For SbAs3 (Pm), which strain along [001] under uniaxial stress brings the volume per atom to 24.77 Å³? We accept a result within 0.04 Å³. Calculations are done with PET-OMat-S, using UPET 0.3.1. Only -1.6, -0.8, 0, +0.8 and +1.6 % can be used as settings.

We start at −0.8 %. The result is 24.55 Å³.
We try 0 % next, because the value is too low and stretching a crystal usually gives it more volume. The run gives 24.75 Å³.
The tolerance is met, and no further run is needed.